### Among crystals of space group P3m1 that contain nitrogen, a crystal with the wanted formation energy

The task is to find, among 14 crystals of space group P3m1 that contain nitrogen, a crystal whose formation energy lies within 0.0500 eV/atom of 0.2072 eV/atom. Candidates are calculated one after the other with PBE in CP2K. For each candidate, the volume per atom is already known from earlier calculations and is given below.

| candidate | volume per atom (Å³) |
|---|---|
| AlGa3P2N2 | 15.926 |
| TaW2Mo3N6 | 12.054 |
| ZrCdSbN | 25.567 |
| Hf3Mo3C2N4 | 11.328 |
| Al8P3N5 | 13.932 |
| HfCdSbN | 25.429 |
| AlGaInN3 | 12.877 |
| YScInN3 | 13.143 |
| HfCrCN | 10.205 |
| ScB2N3 | 8.486 |
| Ti2CN | 9.904 |
| Ga2SbN | 20.065 |
| AlGa3Sb3N | 25.688 |
| AlIn2AsN2 | 18.076 |

Earlier results for crystals of space group P3m1 that contain nitrogen show that those with a larger volume per atom mostly have a higher formation energy. This guides the choice of the next candidate. HfCrCN is calculated first. Its formation energy is -0.4769 eV/atom. With the value too low, a candidate with a larger volume per atom follows. Ga2SbN, whose volume per atom is 20.065 Å³, gives 0.2057 eV/atom. This matches the target of 0.2072 eV/atom, so the search stops with this crystal.